The task is to find the biaxial strain in the (001) plane at which the density of Ti2Pd (I4/mmm) reaches 7.11 g/cm³, to within 0.01 g/cm³. Calculations with PBEsol in GPAW 26.7.0 are used to answer it. Runs are limited to -1.5, -0.75, 0, +0.75 and +1.5 %, and no intermediate settings are available.

The first run, at 0 %, gives 7.19 g/cm³.

The value so far is too high. Since stretching a crystal usually lowers its density, the next setting is +1.5 %, on the side this indicates. It gives 7.11 g/cm³. That is close enough to the target, and the search stops at this point.